**A worked search: the mean nearest-neighbour distance of crystals that contain bromine**

In this example we had 9 crystals that contain bromine and wanted to find one with a mean nearest-neighbour distance of 2.92 Å, within 0.01 Å. We calculated the mean nearest-neighbour distance with PET-MAD-S 1.6 in UPET, one candidate at a time.

Before starting, we collected the known mean atomic mass of each candidate in a table.

| candidate | structure | mean atomic mass (u) |
|---|---|---|
| LaSeBr | Pnma | 99.3 |
| SrHgBr3 | R3c | 105.6 |
| Ba2IBrF2 | P2_1/m | 86.6 |
| CsSnBrCl2 | P4/mmm | 80.5 |
| KPbBr3 | Amm2 | 97.2 |
| Ca5Br8Cl2 | P4/n | 60.7 |
| NaSnBr2Cl | P4/mmm | 67.4 |
| CsBr | P6_3/mmc | 106.4 |
| CsNaPb2Br6 | P4/mmm | 105.0 |

Among crystals that contain bromine, a higher mean atomic mass had mostly gone together with a larger mean nearest-neighbour distance in earlier results. This pattern helped us decide which candidate to try.

The search started with CsSnBrCl2. The calculation gave 3.04 Å.

Since the value was too high, the next candidate needed a lower mean atomic mass. We took NaSnBr2Cl (67.4 u), which gave 3.04 Å.

This was too high, so next we chose a crystal with a lower mean atomic mass: Ca5Br8Cl2, whose mean atomic mass is 60.7 u. It gave 2.92 Å.

This crystal met the target of 2.92 Å within the tolerance, so we stopped.